Search over biaxial strain in the (100) plane for the band gap of AlGa7As8 (Cm)

Target: band gap of AlGa7As8 (Cm) at 0.31 eV ± 0.01 eV. Variable: biaxial strain in the (100) plane. Method PBE, program GPAW. Runs are available only at -2, -1, 0 and +1 %.

Run 1, at -1 %: 0.38 eV.

To see which way to go from a value that is too high, run at +1 %. It gives 0.15 eV.

A line through the last two results gives about -0.4 %. Nearest setting is 0 %, result 0.31 eV.

That meets the tolerance. No further runs needed.